### HfSn3S8 (single layer): the biaxial strain in its plane that gives a chosen ionisation energy

The ionisation energy of HfSn3S8 (single layer) is to be brought to 7.444 eV, within 0.004 eV, by choosing the biaxial strain in its plane. The calculations use GPAW 26.7.0 with HSE06@PBE. The geometries come from an earlier relaxation with PBEsol. Calculations can be done at -1, 0, +1 and +2 % and at no other setting.

The first value, obtained at 0 %, is 7.373 eV.

This is too low, and one run does not show which way to go, so a second run is made at +2 %. It gives 7.442 eV.

This agrees with 7.444 eV to within the tolerance, and the search is complete.